### Candidate search for a given Young's modulus among crystals of space group I-4

Which of 10 crystals of space group I-4 has a Young's modulus of 64.82 GPa, within 1.00 GPa? The Young's modulus is calculated with PET-OMAD-S in UPET for one candidate at a time.

Earlier calculations give the following values of mean nearest-neighbour distance for the candidates.

```
candidate,mean nearest-neighbour distance (Å)
Mg2GeSnP4,2.4064
LiIn2AgTe4,2.7430
AlGaHgS4,2.3069
NaGaSnS4,2.3706
AlGaHgTe4,2.6608
ZnIn2S4,2.3764
ZnIn2Te4,2.6981
Ba2WMoO8,1.9408
LiGa2CuTe4,2.5956
ZnIn2Se4,2.5021
```

Among crystals of space group I-4, a larger mean nearest-neighbour distance mostly goes with a lower Young's modulus, according to earlier results. The search uses this.

Candidate 1, ZnIn2Se4: Young's modulus 45.46 GPa.

The value is too low. AlGaHgS4, with a smaller mean nearest-neighbour distance of 2.3069 Å, comes next and gives 58.55 GPa.

That is too low. Next comes a crystal with a smaller mean nearest-neighbour distance: Ba2WMoO8, at 1.9408 Å. It gives 64.76 GPa.

This crystal is the one sought. Search complete.